## Pressure required for a target volume per atom of W3Mo5N8 (P3m1)

At which pressure does the volume per atom of W3Mo5N8 (P3m1) reach 9.942 Å³, within 0.008 Å³? Calculations with r2SCAN in VASP 6.6.1 answer this. Settings other than 0, 2, 4 and 6 GPa are not available.

The first run, at 0 GPa, gives 10.098 Å³. The current value is too high. It is known that pressure lowers the volume per atom, so the search moves to 4 GPa and obtains 9.994 Å³. By a straight line through the last two results, the target lies at about 6.0 GPa. Run at the nearest setting, 6 GPa: 9.944 Å³. The result is within the tolerance, so the search stops here, after three runs.

All runs described above, in order of execution:

```
pressure (GPa)  volume per atom (Å³)
0                             10.098
4                              9.994
6                              9.944
```